Search for a target band gap among films with (010) faces that contain oxygen

Calculations with r2SCAN in VASP 6.6.1 are used to find, among 9 films with (010) faces that contain oxygen, one whose band gap equals 2.34 eV within 0.07 eV. One candidate is calculated at a time. The table below lists, for each candidate, the mean nearest-neighbour distance obtained in earlier calculations.

| candidate | crystal structure | film | mean nearest-neighbour distance (Å) |
|---|---|---|---|
| KClO3(010) | P2_1/m | 5.6 Å | 1.7166 |
| ZrSiGe2O8(010) | Cmmm | 9.6 Å | 1.8224 |
| SiGeN2O(010) | Cc | 11.3 Å | 1.6815 |
| Mg5ZnO6(010) | Cmmm | 6.3 Å | 2.0909 |
| Zr2HfTiO8(010) | Cmmm | 10.3 Å | 1.9882 |
| Nb2O5(010) | Pmmn | 6.4 Å | 1.8656 |
| Ba2TaBiO6(010) | C2/m | 9.1 Å | 2.1427 |
| HfO2(010) | P2_1/c | 7.7 Å | 2.0021 |
| MgCd3O4(010) | Amm2 | 8.6 Å | 2.0312 |

Earlier results for films with (010) faces that contain oxygen show that those with a larger mean nearest-neighbour distance mostly have a smaller band gap. This guides the choice of the next candidate.

MgCd3O4(010) is taken first. Its band gap comes out as 1.05 eV. This result is too low. A crystal with a smaller mean nearest-neighbour distance is therefore next. This is Nb2O5(010), with a mean nearest-neighbour distance of 1.8656 Å. It gives 2.34 eV. With this result the target of 2.34 eV is met within the tolerance, and this crystal is therefore the answer.